# Finding a crystal with a wanted mean nearest-neighbour distance among crystals that contain copper

This search covers 10 crystals that contain copper. The aim is a mean nearest-neighbour distance of 2.405 Å, with a tolerance of 0.030 Å, and the mean nearest-neighbour distance is computed with PBE in VASP for one candidate at a time. To guide the choice, the table gives the mean atomic mass of every candidate, which we already have.

```
candidate              mean atomic mass (u)
NiCu2 (Immm)                             62
Co2Ni2Cu3Pd (Pmm2)                       67
CuIr (R-3m)                             128
CuAg2Mo2 (I4mm)                          94
Mg2Cu3O5 (R3m)                           32
AlNiCu (half-Heusler)                    50
Al5Ni3Cu2 (P4/mmm)                       44
MgCu2Si (P6_3/mmc)                       45
BaCuB2O5 (C2)                            34
CuRu2 (P4/mmm)                           89
```

Within crystals that contain copper, earlier results link a higher mean atomic mass to a larger mean nearest-neighbour distance in most cases. This relation shapes the choice of candidates. We started with Mg2Cu3O5, which gives 1.965 Å. The target lies higher, so we went to a crystal with a higher mean atomic mass: Co2Ni2Cu3Pd, at 67 u, which gives 2.496 Å. From a linear estimate through the last two points, the target corresponds to a mean atomic mass near 61 u. The closest candidate left is NiCu2, at 62 u, which yields 2.522 Å. Here the rule of thumb fails. NiCu2 moves away from the target, so more than the mean atomic mass matters. Since the value is too high, we picked AlNiCu, which has a lower mean atomic mass of 50 u. The result is 2.416 Å. That matches the target of 2.405 Å within the tolerance, and the search ends after four runs.